For NiSi (Pnma), find the share of Ni replaced by Pt at which the Poisson's ratio comes to 0.323 within 0.002. Each run is a calculation with r2SCAN in the unnamed code. Only the following settings are available: 0, 25, 50, 75 and 100 %.

At 0 %, the first run gives 0.285. Result of the first run: too low, at an extreme setting. That leaves the settings on one side only. Next: 25 %, which gives 0.288. The last step went the right way but not far enough, so the next run is at 50 %, further on. It gives 0.302. Since the last step helped but fell short, 75 % comes next. It gives 0.307. The value moved toward the target without reaching it. Going further, to 100 %, gives 0.322. Since this lies within the tolerance of the target value, no further runs are needed.